The question was at which biaxial strain in the (0001) plane the minimum direct gap of AcN (wurtzite) came to 0.889 eV, within 0.008 eV. This was answered by r2SCAN calculations in the unnamed code. Runs were possible only at -0.75, 0, +0.75 and +1.5 %.

A first calculation at +0.75 % gave 0.944 eV. Since the value was too high and one run gave no direction, the next run was placed at 0 %. Result: 0.997 eV. From a straight line through the last two points, the target lay at about +1.53 %. At +1.5 %, the nearest available setting, the result was 0.893 eV. That met the target within the tolerance. The search was closed after three runs.

The runs were as follows, in the order they were done.

| strain (%) | minimum direct gap (eV) |
|---|---|
| 0.75 | 0.944 |
| 0 | 0.997 |
| 1.5 | 0.893 |